Problem: find the biaxial strain in the (0001) plane for which the strain normal to the plane of NaLiBrCl (R3m) is -1.101 %, within 0.200 %. Method: calculations with PET-OMat-S, carried out in UPET 0.3.1. Calculations can only be carried out at the following settings: -3, -1.5, +1.5 and +3 %.

At +3 %, the first calculation gives -2.100 %. The value so far is too low. Since a crystal that is stretched in a plane usually gets thinner across it, the next setting to try is -1.5 %, which gives 0.650 %. A straight line through the last two runs reaches the target at about +1.4 %. The nearest available setting is +1.5 %, which gives -1.164 %. No more runs are needed, since this result is within the tolerance of the target.